To see at which share of P replaced by As B2PN (P3m1) attains a band gap of 1.14 eV, within 0.06 eV, we run a sequence of calculations with GFN1-xTB in tblite 0.8.0. We should keep in mind that runs can only be made at the following settings: 0, 33.3, 66.7 and 100 %.

At 66.7 %, the starting point, the result is 0.30 eV. That is too low, and from one run we cannot tell which way to go. So we try 33.3 % as well, which gives 0.70 eV. The last step went the right way but not far enough, so we go on to 0 %. This gives 1.18 eV. That lies within the tolerance of the target, so the search ends here. Between the runs, by interpolation, precisely 1.14 eV corresponds to about 2.8 %.